Here the question is at what strain along [11-20] under uniaxial stress the refractive index at 193 nm of SnS2 (P6_3mc) comes to 2.30 within 0.01, and it is answered by LDA calculations run in GPAW. Prior to computing the properties, each structure was relaxed with HSE06+D3. Runs are restricted to -2, -1, 0, +1 and +2 %.

The search begins at 0 %, where the result is 2.32. One value that is too high does not indicate how the setting should change, so +1 % is tried next and gives 2.30. Since this is within the tolerance, no further runs are needed, and the search is complete after two runs.